Target: a band gap of 0.438 eV, within 0.060 eV. Candidates: 10 crystals that contain phosphorus. Each is calculated in turn with RPBE in ABINIT. Structures were not relaxed in this step. They had been relaxed beforehand with PBE.

The candidates and their known mean atomic masses are as follows.

\begin{tabular}{lrr}
\hline
candidate & structure & mean atomic mass (u) \\
\hline
GaIn2SbP2 & I4mm & 80.5 \\
Ag5PS4Cl2 & Amm2 & 64.1 \\
OsWP4 & Cm & 83.0 \\
Ga2B3P2N3 & Cm & 27.6 \\
MgSnP2 & I-42d & 51.2 \\
AlGaIn2As2P2 & Pm & 67.3 \\
AlIn2SbP2 & I4mm & 73.4 \\
ReWP4 & Cm & 82.3 \\
Ag5PS4ICl & Pm & 71.7 \\
MgSiP2 & I-42d & 28.6 \\
\hline
\end{tabular}

Guide for the search: earlier results for crystals that contain phosphorus. In these, the band gap is mostly smaller where the mean atomic mass is higher.

The first calculation is for AlIn2SbP2. The result is 0.000 eV. Since the value is too low, AlGaIn2As2P2 follows. Its mean atomic mass of 67.3 u is lower. The calculation gives 0.441 eV. This is the crystal looked for. The search concludes.